**Finding the biaxial strain in the (111) plane that gives Au (fcc) its target in-plane stress**

At which biaxial strain in the (111) plane does the in-plane stress of Au (fcc) hit -3.17 GPa, within 0.30 GPa? We find out by running PBEsol calculations in VASP. The settings available for runs are -1.5, -0.75, +0.75 and +1.5 %, and only those.

We start at +1.5 % and get 2.08 GPa.

So far the result is too high. We know that more stretching needs more tensile stress, so that points to +0.75 % as the next setting. It gives 0.86 GPa.

The straight line through the two most recent runs hits the target around -1.73 %. At -1.5 %, the nearest available setting, we get -3.02 GPa.

Close enough to the target of -3.17 GPa, so we are done after three runs.